Worked example: which biaxial strain in the (0001) plane yields the wanted density for HfTaVSe6 (P3m1)

Exercise: find the biaxial strain in the (0001) plane for which the density of HfTaVSe6 (P3m1) equals 7.53 g/cm³ to within 0.03 g/cm³. We use PBE+D3(BJ), as implemented in GPAW. The calculations are limited to the settings -1.5, 0, +1.5 and +3 %.

The first run is at 0 %. It gives 7.63 g/cm³. We have a value that is too high. It is known that stretching a crystal usually lowers its density. That points the search toward +1.5 %. With +1.5 % we obtain 7.48 g/cm³. No available setting meets the tolerance. The target 7.53 g/cm³ falls between the results for 0 % and +1.5 %, which are neighbours. We report +1.5 % as the closest, giving 7.48 g/cm³. Linear interpolation puts the target near +1.0 %.